For Sr2ZrTiO6 (I4/m), the biaxial strain in the (001) plane that gives a band gap of 2.645 eV, within 0.007 eV, is sought with optB88-vdW calculations in SIESTA 5.4.2. The structures used here were relaxed with PBE in advance. Runs can be made at -0.75, 0, +0.75 and +1.5 % and at no other settings.

The search starts at +0.75 % and gets 2.553 eV. Too low so far. With a single run the direction is unknown, so -0.75 % is tried next: 2.649 eV. The result lies within tolerance, and the search is complete after two runs. Between runs, interpolation places exactly 2.645 eV near -0.688 %.